We look for the strain along [100] under uniaxial stress at which SiGeO4 (Cmmm) has a uniaxial stress of -8.11 GPa, within 0.80 GPa. All runs use PET-OMAD-S in UPET 0.3.1. Calculations can be run at -1.6, -0.8, +0.8 and +1.6 % and at no other settings.

The first run, at +0.8 %, gives 3.82 GPa. It is known that more stretching needs more tensile stress. With the value too high, the next setting is -1.6 %, and it gives -8.09 GPa. The result meets the target of -8.11 GPa within tolerance, and the search is complete.